Selecting, from crystals of space group Pm-3m, a crystal of given longitudinal speed of sound

Among 15 crystals of space group Pm-3m, one with a longitudinal speed of sound of 8.8 km/s within 0.3 km/s is sought. Candidates are calculated one after the other with LDA using CP2K 2026.2.

For each candidate, the volume per atom has been determined in previous calculations, as summarised in the table below.

| candidate | volume per atom (Å³) |
|---|---|
| Ca4TeSe3 | 26.100 |
| ZnSn3S4 | 21.252 |
| ZnCo3C | 9.785 |
| Zr4CN3 | 11.776 |
| SnPb3S4 | 24.096 |
| LaB6 | 9.863 |
| In4SeS3 | 22.031 |
| Sn3PbS4 | 23.393 |
| CdSn3S4 | 22.135 |
| Ti4CN3 | 9.201 |
| As | 19.134 |
| Ti4C3N | 9.486 |
| Ca3AsI3 | 32.076 |
| Al4SbAs3 | 19.047 |
| Ca3SbCl3 | 28.033 |

For crystals of space group Pm-3m, previous results suggest that the volume per atom and the longitudinal speed of sound tend to move in opposite directions: those with a larger volume per atom mostly have a lower longitudinal speed of sound. This serves as a guide in the present search. The search begins with CdSn3S4, for which the calculation gives 4.5 km/s. To raise the result, a candidate with a smaller volume per atom is selected, namely Ti4CN3 (9.201 Å³). It yields 10.6 km/s. Drawing a straight line through the two most recent results, the target corresponds to a volume per atom of roughly 13.018 Å³. Among the candidates left, Zr4CN3, with 11.776 Å³, lies closest, and its calculation gives 8.4 km/s. A straight line through the last two results places the target at a volume per atom of about 11.308 Å³. Of the remaining candidates, LaB6 comes nearest, with 9.863 Å³, and it gives 8.7 km/s. This crystal is therefore the one that was sought, and the search ends after four runs.